To find at which strain along [0001] under uniaxial stress the maximum zone-centre phonon frequency without LO shift of Mg5ZnTe6 (P-31m) comes to 290.8 cm⁻¹, within 0.8 cm⁻¹, we ran calculations with HSE06 in the unnamed plane-wave code. Runs are possible at -2, -1, 0, +1 and +2 % and at no other setting.

The search begins at 0 %. The result is 294.5 cm⁻¹.

That is above the target, but one point does not tell which way to go. A run at -2 % gives 302.8 cm⁻¹.

Drawing a straight line through the last two results gives about +0.9 % for the target. The closest setting that can be run is +1 %. It gives 290.6 cm⁻¹.

With this result inside the tolerance, the search for 290.8 cm⁻¹ is complete after three runs.